For Mn3SeS2 (I-4m2), the question is which biaxial strain in the (001) plane brings the volume per atom to 22.98 Å³ within 0.03 Å³. Calculations with PBE in VASP were used to find out. Only a fixed set of settings was available for the calculations, namely -3.6, -2.4, -1.2 and 0 %, so the answer has to be one of these.

Starting at 0 % gives a value of 23.59 Å³. It is known that stretching a crystal usually gives it more volume. As the result up to this point was too high, this pointed towards -1.2 %, which gave 23.40 Å³. A linear estimate from the last two runs puts the target at roughly -3.9 %, so the next run was at -3.6 %, the closest setting available. It gives 22.97 Å³. This is within the tolerance, so the search ended here.